The aim here is to identify, among 14 crystals that contain carbon, a crystal whose Young's modulus equals 46.22 GPa within 10.00 GPa. Candidates are calculated one after another with PET-OMAD-S in UPET. For each candidate, the formation energy has been determined in earlier calculations. These values are collected below.

```
candidate    structure  formation energy (eV/atom)
Si7C3              R3m                        0.17
Si3GeC2           C222                        0.18
Ge2C          I4_1/amd                        0.55
TaNbCN            P31m                       -0.85
TiTaWC3           I4mm                       -0.55
Ta3NbC4          Pm-3m                       -0.68
HfTiC2          P4/nmm                       -0.92
HfVWC3            P3m1                       -0.47
NbC        zinc blende                        0.04
Ge3Pb5C2         I-4m2                        0.86
TaInC2          P6_3mc                        0.51
TaNbC2            R-3m                       -0.66
HfSi3C4           Amm2                       -0.04
SrHfC3N6            R3                       -0.71
```

Earlier results for crystals that contain carbon show that those with a higher formation energy mostly have a lower Young's modulus, and this guides the choice of candidates. The first candidate is Si3GeC2, for which the Young's modulus comes out as 241.76 GPa. The result lies above the target. A candidate with a higher formation energy is therefore selected, namely Ge3Pb5C2, at 0.86 eV/atom, and its calculation yields 49.99 GPa. This identifies the crystal sought, and the search concludes after two runs.